### Finding the biaxial strain in the (0001) plane that gives GaInSb2 (R3m) a chosen mean nearest-neighbour distance

Our target is a mean nearest-neighbour distance of 2.7187 Å for GaInSb2 (R3m), with a tolerance of 0.0010 Å. The setting we vary is the biaxial strain in the (0001) plane, and each run uses PBE in VASP 6.6.1. The workflow can run calculations only at -2.25, -1.5, -0.75 and 0 %.

Our first setting is 0 %. The result is 2.7407 Å. The next run uses -1.5 %. It was chosen because the value so far is too high and because stretching a crystal usually moves its atoms apart. The result is 2.7258 Å.

Drawing a straight line through the last two results, we expect the target near -2.21 %. We run the closest available setting, -2.25 %, and get 2.7186 Å. That is close enough to 2.7187 Å to fall within the tolerance, and the search stops after three runs.

All runs described so far are summarized below, listed in the order they were performed.

| strain (%) | mean nearest-neighbour distance (Å) |
|---|---|
| 0 | 2.7407 |
| -1.5 | 2.7258 |
| -2.25 | 2.7186 |